Target: an ionisation energy of 5.06 eV, within 0.02 eV, among 9 films that contain phosphorus. Each candidate is calculated separately with RPBE in SIESTA 5.4.2. These runs start from structures that PBEsol had already relaxed. For each candidate, the band gap from earlier calculations is as follows.

```
candidate         crystal structure    film  band gap (eV)
AlInSbP(11-20)                  R3m   8.4 Å           0.96
Al5AsP2N2(11-20)                R3m   5.4 Å           0.55
Al3As2P(100)                  I-4m2   7.9 Å           1.18
Ga3As2P(10-10)               P6_3mc  10.2 Å           1.15
AgPS3(010)                     C2/m  10.1 Å           1.52
In4AsP2N(11-20)                 R3m   8.1 Å           0.93
ScPO4(110)                 I4_1/amd   4.7 Å           4.13
AlIn2AsP2(11-20)               P3m1   4.1 Å           1.98
AlIn3P4(11-20)                 P3m1   8.1 Å           1.90
```

Earlier results for films that contain phosphorus show that those with a larger band gap mostly have a higher ionisation energy as well. That guides which candidate to try.

Al5AsP2N2(11-20) goes first and comes out at 4.94 eV. That's too low, so next is a crystal with a larger band gap: In4AsP2N(11-20), at 0.93 eV. It gives 5.03 eV. The last two results, joined by a straight line, point to a band gap of about 1.06 eV. Among the candidates left, Ga3As2P(10-10) is nearest, with 1.15 eV, and gives 4.72 eV. With Ga3As2P(10-10), the result moved off target despite its band gap. The search goes on. Since the result is below target, AgPS3(010) is chosen for its larger band gap of 1.52 eV. It gives 5.06 eV. This result fits, so this crystal is the answer and the search ends.